The question here is which biaxial strain in the (0001) plane gives MgCO3 (R-3c) a basal-plane lattice thermal conductivity at 300 K of 14.6 W/(m K), to within 0.1 W/(m K). Calculations with PBEsol, run in VASP, are used to answer it. Calculations are available only at the following settings: -0.75, 0, +0.75 and +1.5 %.

The first run, at 0 %, gives 15.9 W/(m K). The value lies above the target, and a single point does not tell the direction, so we try -0.75 % next and obtain 16.6 W/(m K).

Assuming a straight-line dependence through the last two runs, the target would be met at about +1.39 %. At +1.5 %, the nearest available setting, the result is 14.6 W/(m K). The target is reached at +1.5 %, where the calculation gives 14.6 W/(m K). In all, three runs were made.

The table below lists all runs described above, in the order in which they were carried out.

| strain (%) | basal-plane lattice thermal conductivity at 300 K (W/(m K)) |
|---|---|
| 0 | 15.9 |
| -0.75 | 16.6 |
| 1.5 | 14.6 |